### Search for the biaxial strain in the (001) plane that gives SiO2 (rutile) the wanted minimum direct gap

Here the question is at what biaxial strain in the (001) plane the minimum direct gap of SiO2 (rutile) comes to 4.923 eV within 0.020 eV, and it is answered by PBE calculations run in CP2K. Only the settings -1.5, -0.75, 0, +0.75 and +1.5 % were accessible in the calculations.

A value of 5.133 eV is obtained in the first run, at −0.75 %. One value that is too high does not indicate how the setting should change, so 0 % is tried next and gives 5.018 eV. The linear estimate based on the last two runs is about +0.62 %. Running at the nearest available setting, +0.75 %, yields 4.910 eV. This lies within the tolerance, so the search ends here.